Target: a Young's modulus of 243.34 GPa, with a tolerance of 4.00 GPa. Candidates: 15 crystals of space group P4/mmm that contain oxygen. Each is calculated in turn with PBE in GPAW.

The table below lists the formation energy for each candidate, taken from earlier calculations.

```
candidate  formation energy (eV/atom)
KLaHf2O6                      -3.2227
Ba2ZrPbO6                     -2.4748
BaSrHf2O6                     -3.2995
KHf2BiO6                      -2.5525
Na2TaNbO6                     -2.5591
TiGe2SnO6                     -1.4653
BaSrZr2O6                     -3.2755
Mg3ZnO4                       -2.3351
ZrPbSeO2                      -1.8544
Ba2ZrSnO6                     -2.7472
TiPbSO2                       -1.7068
ZrHfPb2O6                     -2.4521
ZrTiPb2O6                     -2.3341
Ba2ZrHfO6                     -3.2994
KNaTa2O6                      -2.6296
```

For crystals of space group P4/mmm that contain oxygen, earlier results show that the Young's modulus is mostly lower where the formation energy is higher. We let this guide the search. The first candidate is ZrPbSeO2, with a Young's modulus of 129.53 GPa. That's too low, so next is a crystal with a lower formation energy: BaSrHf2O6, at -3.2995 eV/atom. It gives 245.31 GPa. That matches the target within the tolerance. This crystal is the one we were looking for.